## Setting the mean nearest-neighbour distance of ZnSiAs2 (I-42d) by varying the pressure

For ZnSiAs2 (I-42d), the mean nearest-neighbour distance depends on the pressure. The aim is a mean nearest-neighbour distance of 2.3710 Å, within 0.0009 Å. We calculate it with r2SCAN in the unnamed code. The choice of setting is limited. A run can be made at 0, 0.5, 1, 1.5 and 2 GPa only.

A first calculation at 0 GPa yields 2.3868 Å. So far the result is too high. It is known that pressure usually brings the atoms closer together. The search therefore moves to 0.5 GPa. The value there is 2.3820 Å.

A straight line through the two latest results suggests about 1.65 GPa. Since 1.5 GPa is the nearest setting, we run there. It gives 2.3727 Å. The step was in the right direction but too small. The next setting is 2 GPa. There the value is 2.3683 Å. No available setting meets the target. The results for 1.5 GPa and 2 GPa enclose 2.3710 Å, yet both fall outside the tolerance. Of these, 1.5 GPa comes nearest, with 2.3727 Å. Linear interpolation places the target at about 1.69 GPa.